Which biaxial strain in the (0001) plane gives Hf2Ti2C3N (R-3m) the mean nearest-neighbour distance we want

The target is a mean nearest-neighbour distance of 2.2145 Å for Hf2Ti2C3N (R-3m), within 0.0020 Å. I varied the biaxial strain in the (0001) plane and calculated each setting with PBEsol in VASP. The runs are limited to -1, 0, +1 and +2 %.

At +2 %, the first result is 2.2245 Å. The current value is too high. The relevant fact here is that stretching a crystal usually moves its atoms apart. Following it, the next setting is 0 %. That run gives 2.2047 Å. From the last two runs, a linear estimate gives about +1.0 %. The closest available choice is +1 %. The result there is 2.2145 Å. This one is within the tolerance. The search is finished.

I have put every run in the table below, in order.

```
strain (%)  mean nearest-neighbour distance (Å)
2                                        2.2245
0                                        2.2047
1                                        2.2145
```